Goal: find, among 10 crystals that contain aluminium, a crystal whose band gap is 0.71 eV give or take 0.10 eV. Method: PBE, code: ABINIT, one crystal per run. From earlier calculations we already know the mean nearest-neighbour distance of every candidate. Here they are:

```
candidate     structure  mean nearest-neighbour distance (Å)
AlN         zinc blende                                 1.91
Al6PN5             P31m                                 1.94
TaAl2          fluorite                                 2.71
AlGa2SbAs2         P3m1                                 2.52
Al5GaP6            P3m1                                 2.38
TaAl3            I4/mmm                                 2.73
Al3GaP2N2            Pm                                 2.05
AlInBi2           P-4m2                                 2.84
Al4SbAs2P         P-42m                                 2.47
Al3Ru2           I4/mmm                                 2.56
```

For crystals that contain aluminium, earlier results show a band gap that is mostly smaller where the mean nearest-neighbour distance is larger. We let this guide which candidate to try.

The first candidate is AlInBi2. Its band gap comes out as 0.00 eV. That is too low, so next we take a crystal with a smaller mean nearest-neighbour distance: TaAl2, whose mean nearest-neighbour distance is 2.71 Å. It gives 0.00 eV. Since we fell short, we look for a smaller mean nearest-neighbour distance. AlGa2SbAs2, at 2.52 Å, gives 0.00 eV. The result is below the target. We move to a smaller mean nearest-neighbour distance and pick Al5GaP6 (2.38 Å), which gives 1.56 eV. A straight line through the last two results puts the target at a mean nearest-neighbour distance of about 2.46 Å. Of the candidates left, Al4SbAs2P comes nearest (2.47 Å), and it gives 0.64 eV. The result lies within the tolerance, so this crystal is the one we wanted.